# Search among crystals that contain indium for a target maximum zone-centre phonon frequency without LO shift

A maximum zone-centre phonon frequency without LO shift of 180 cm⁻¹, to within 20 cm⁻¹, is the aim of a search among 9 crystals that contain indium. Candidates are calculated one at a time with PET-MAD-S 1.6 in UPET 0.3.1.

For each candidate, the mean nearest-neighbour distance from earlier calculations is shown in the table.

```
candidate,structure,mean nearest-neighbour distance (Å)
InAg4Ge,P-6m2,2.7779
YSc4InN6,P2/m,2.2667
In7P3N4,R3m,2.2711
AlInSbAs,Pmm2,2.5854
In5As2P3,Cm,2.5734
Na2ScInF6,Fm-3m,2.2882
VInC2,R3m,1.9513
InAuSe2,P3m1,2.5722
Al2In4SbP5,Cm,2.4858
```

The choice is guided by earlier results for crystals that contain indium, in which those with a larger mean nearest-neighbour distance mostly have a lower maximum zone-centre phonon frequency without LO shift.

A maximum zone-centre phonon frequency without LO shift of 642 cm⁻¹ is obtained for the first candidate, YSc4InN6.

The result exceeds the target, and a candidate with a larger mean nearest-neighbour distance is therefore chosen, namely AlInSbAs (2.5854 Å). It yields 327 cm⁻¹.

A mean nearest-neighbour distance of about 2.7341 Å is estimated for the target by a straight line through the last two points. InAg4Ge, with 2.7779 Å, comes nearest and yields 167 cm⁻¹.

This crystal matches the target of 180 cm⁻¹, and the search is stopped.